The question is at which biaxial strain in the (001) plane the volume per atom of TiVO4 (Pc) reaches 10.554 Å³, within 0.020 Å³. Calculations with PBE in VASP answer it. Runs are available only at 0, +0.75, +1.5 and +2.25 %.

At +1.5 %, the first run gives 10.652 Å³. So far the value is too high. It is known that stretching a crystal usually gives it more volume. The search therefore moves to 0 %, which gives 10.442 Å³.

A straight line through the last two points crosses the target at about +0.80 %. The run at +0.75 %, the nearest setting, gives 10.546 Å³. The result is close enough to the target. The search took three runs.